Aim: the strain along [0001] under uniaxial stress that brings the transverse strain of Sc4AlIn2N7 (R3m) to -0.28 %, within 0.03 %. Method: PET-OMat-S in UPET 0.3.1. I can run the calculations only at the following settings: -1.5, -0.75, +0.75 and +1.5 %.

Run 1 is at +0.75 %. It gives -0.14 %.

The last run left the value too high. Given that a crystal that is stretched in one direction usually shrinks across it, the next setting should be +1.5 %. With it I get -0.27 %. The result lies within the tolerance. I end the search after two runs.